We ask at which pressure the mean nearest-neighbour distance of BC2N (P222_1) reaches 1.5412 Å, within 0.0005 Å. We answer this with PET-MAD-S 1.6+D3(BJ) calculations in UPET 0.3.1. Calculations are available only at 0, 2, 4 and 6 GPa.

Our first run uses 0 GPa and returns 1.5454 Å. The result to date is too high. The next step follows from the fact that pressure usually brings the atoms closer together. Setting 2 GPa gives 1.5426 Å. The last step went the right way but not far enough. We continue to 6 GPa. It gives 1.5373 Å. The values at 2 GPa and 6 GPa lie on either side of the target. A run at 4 GPa in between yields 1.5399 Å. Between 2 GPa and 4 GPa, two neighbouring settings, the result passes the target of 1.5412 Å. Both results lie outside the tolerance. With 1.5399 Å, 4 GPa is the closer of the two. The target would be reached at roughly 3.0 GPa on a straight line.